This search determines which of 12 crystals that contain niobium reaches a mean nearest-neighbour distance of 2.746 Å within 0.020 Å. The mean nearest-neighbour distance is obtained with SevenNet-l3i5 in SevenNet, for one candidate per run.

For guidance, the previously known mean atomic mass of each candidate is listed.

```
candidate             mean atomic mass (u)
Hf2TiNbO8 (Cm)                        52.1
ZrNbCN (P3m1)                         52.5
SrLi2TaNbO7 (P4/mmm)                  40.6
Nb3Sn (Pm-3n)                         99.4
HfTiNb2O8 (Cm)                        45.0
NbReB4 (P-6m2)                        53.7
NaLiNb2O6 (R3)                        31.2
Nb6C5 (C2/m)                          56.1
Ta3NbC4 (I4/mmm)                      85.5
YNbO4 (I4_1/a)                        41.0
Nb5Al2C3 (R-3m)                       55.5
ZrHfTiNbO8 (I-4)                      44.9
```

Among crystals that contain niobium, a higher mean atomic mass has mostly gone with a larger mean nearest-neighbour distance in earlier results. The next candidate is chosen on this basis. For Ta3NbC4, the first crystal calculated, the mean nearest-neighbour distance comes out as 2.238 Å. To raise the result, Nb3Sn is chosen, whose mean atomic mass is higher (99.4 u). Its value is 2.745 Å. This crystal meets the criterion, which concludes the search.